### Locating a crystal with a specified minimum direct gap among crystals of three elements

Among 12 crystals of three elements, we look for one whose minimum direct gap lies within 0.100 eV of 2.013 eV. The calculations use VASP at the HSEsol level, one candidate at a time. The crystal structures were relaxed beforehand with r2SCAN+D3(BJ).

For all candidates, the mean atomic mass is available in advance:

```
candidate        mean atomic mass (u)
Sn3Se4S2 (P3m1)                  81.8
ZnSn3O4 (Pmm2)                   60.7
Cd2SO4 (P2/c)                    45.8
BiSbTe3 (R3m)                   142.7
BiSbSe3 (R3m)                   113.5
GePBr (P6_3mc)                   61.2
Sb4Te5Se (P2/m)                 120.4
W3MoS8 (Imm2)                    75.3
AlB3P4 (Pmm2)                    22.9
Bi2Te2Se (R-3m)                 150.4
Ga2TeSe (R3m)                    86.5
AlB3N4 (Pmm2)                    14.4
```

In earlier results for crystals of three elements, crystals whose mean atomic mass is higher mostly have a minimum direct gap that is smaller. This trend steers the search.

The first candidate is Bi2Te2Se, with a calculated minimum direct gap of 0.582 eV.

The result lies below the target. We therefore move to a lower mean atomic mass and try BiSbSe3 (113.5 u), which gives 0.479 eV.

The result for BiSbSe3 moved away from the target, contrary to the rule of thumb, so the mean atomic mass does not determine the outcome on its own. The search continues. As the value falls short of the target, a crystal with a lower mean atomic mass is chosen next. This is ZnSn3O4, at 60.7 u, and the result is 2.363 eV.

A straight line through the last two results puts the target at a mean atomic mass of about 70.5 u. Of the remaining candidates, W3MoS8 comes closest (75.3 u), and it gives 2.071 eV.

The value is close enough to 2.013 eV, so this is the crystal required.